At which biaxial strain in the (001) plane does the band gap of Si5GeN8 (Pm) reach 5.83 eV, within 0.03 eV? Calculations with PBE0@PBE in GPAW answer this. Geometries come from a prior relaxation with PBE. Calculations are available only at 0, +1, +2 and +3 %.

At 0 %, the first result is 6.17 eV. Since the first run, at an extreme setting, came out too high, only the settings on one side remain. Setting +1 % follows and gives 6.01 eV. A linear estimate from the last two runs puts the target near +2.1 %. The closest setting available is +2 %, which gives 5.82 eV. The result is within the tolerance, so the search stops here, after three runs.